### Finding the biaxial strain in the (10-10) plane that gives LiCoO2 (R-3m) its wanted isotopically pure lattice thermal conductivity at 300 K

This search asks at which biaxial strain in the (10-10) plane LiCoO2 (R-3m) reaches an isotopically pure lattice thermal conductivity at 300 K of 36 W/(m K), within 1 W/(m K). VASP with PBEsol supplies the values. The available runs use -3, -2, -1 and 0 %, and nothing lies in between.

We start at 0 % and obtain 29 W/(m K). The search starts at the end of the available range, but the value there is too low. As a result, every remaining candidate lies on one side, and -1 % comes next. It yields 33 W/(m K). A linear estimate from the last two runs puts the target near -1.8 %. We run the nearest available setting, -2 %, and obtain 36 W/(m K). With this value inside the tolerance, no further run is needed.